Using CHGNet 0.3.0 in the chgnet package, I searched for the biaxial strain in the (001) plane at which the calculated mean nearest-neighbour distance of WMoO6 (Amm2) equals 1.834 Å to within 0.001 Å. Calculations can be carried out only at the following settings: -2, -1, 0, +1 and +2 %.

The initial calculation at 0 % resulted in 1.842 Å. Given that stretching a crystal usually moves its atoms apart, and that the value so far was too high, the appropriate next setting was -2 %. At this setting I found 1.827 Å. A straight line through the last two runs reaches the target at about -1.1 %. The nearest available setting is -1 %, which gave 1.834 Å. This is close enough to 1.834 Å to fall within the tolerance, so no further runs were needed.